Finding the biaxial strain in the (001) plane at which Si3Ge (C2) reaches a target maximum zone-centre phonon frequency without LO shift

Goal: find the biaxial strain in the (001) plane that gives Si3Ge (C2) a maximum zone-centre phonon frequency without LO shift of 587.21 cm⁻¹, to within 3.00 cm⁻¹. Method: Tersoff in LAMMPS 22 Jul 2025. The available settings are -4.5, -3, -1.5 and 0 %. No other values can be run.

At -4.5 %, the first run gives 604.92 cm⁻¹.

The first run used the setting at one end of the range, and its value came out too high. Only settings on one side remain, so -1.5 % is next. It gives 579.52 cm⁻¹.

The linear estimate from the last two runs is about -2.4 %. We take -3 %, the closest available setting. The result is 593.39 cm⁻¹.

Result: no setting works. -3 % and -1.5 % sit next to each other and bracket 587.21 cm⁻¹. Neither is close enough. The nearest is -3 % at 593.39 cm⁻¹. Interpolating linearly between them gives about -2.3 %.